## Which biaxial strain in the (10-10) plane brings GaCuS2 (P3m1) to the desired in-plane stress

The task was to determine the biaxial strain in the (10-10) plane that brings the in-plane stress of GaCuS2 (P3m1) to -1.16 GPa within 0.20 GPa. I used PET-OMAD-S in UPET for this. The calculations can only be carried out at -2, -1, +1 and +2 %, so the answer is limited to these settings.

The starting point was -2 %, where the result was -2.40 GPa. It is known that more stretching needs more tensile stress. As the value was too low, the next run used -1 %, and the result was -1.17 GPa. With this result the target is met within the tolerance, after two runs.